The share of Ga replaced by Al that gives LiGaC (half-Heusler) a chosen lattice parameter a

Runs with LDA in ABINIT 10.8.3 search for the share of Ga replaced by Al that brings the lattice parameter a of LiGaC (half-Heusler) to 4.873 Å, within 0.002 Å. At 0, 25, 50, 75 and 100 % a run is possible, and at no other setting.

Run one: 50 %, giving 4.854 Å. That is too low. One run cannot show which way to go, so a second one follows at 75 %. It gives 4.844 Å.

From the last two runs, a linear estimate gives roughly 2 %. 0 % is the nearest setting on offer, and it yields 4.872 Å. Close enough to 4.873 Å. The search stops after three runs.

All runs described above are listed below in the order they were made.

\begin{tabular}{lr}
\hline
share replaced (\%) & a (Å) \\
\hline
50 & 4.854 \\
75 & 4.844 \\
0 & 4.872 \\
\hline
\end{tabular}